### Band gap among crystals that contain tellurium

Among 17 crystals that contain tellurium, one is sought whose band gap equals 2.52 eV, to within 0.10 eV. Candidates are calculated one after another with HSE06, using the unnamed plane-wave code. Structural relaxation preceded these calculations and was performed with r2SCAN.

Each candidate's mean atomic mass has been determined previously and is shown below.

\begin{tabular}{lrr}
\hline
candidate & structure & mean atomic mass (u) \\
\hline
GeSnTe2 & C2/m & 111.63 \\
GePb4Te5 & R-3m & 153.94 \\
GaInTe2 & I222 & 109.94 \\
Mg2AlCuTe4 & I-42m & 81.19 \\
GeSn2TeSe3 & Cm & 96.37 \\
HgPb2Te2Se & I4/mmm & 158.19 \\
ZnTe & wurtzite & 96.49 \\
WTeO6 & R-3 & 50.93 \\
Zn2TeSe & I-42d & 84.33 \\
Mg2TeSe & I-42d & 63.80 \\
Hg2TeSe & I-42d & 151.94 \\
CdAg2SiTe4 & I-42m & 108.33 \\
AlAgTe2 & I-42d & 97.51 \\
HgTe4S & Pmmn & 123.84 \\
Be4Te3O & P-43m & 54.36 \\
Li4Nb3Mn3Te2O16 & Cm & 35.09 \\
Ag2SiTe3 & Cmc2\_1 & 104.44 \\
\hline
\end{tabular}

The choice of candidates rests on earlier findings for crystals that contain tellurium, according to which their mean atomic masses and band gaps mostly vary in opposite directions.

1. For Hg2TeSe, the first candidate, the band gap is found to be 0.00 eV.
2. Because this value is below the target, the next calculation concerns Mg2AlCuTe4, whose mean atomic mass is lower, at 81.19 u. It returns 2.50 eV.

With this value the search is complete, as this crystal meets the requirement.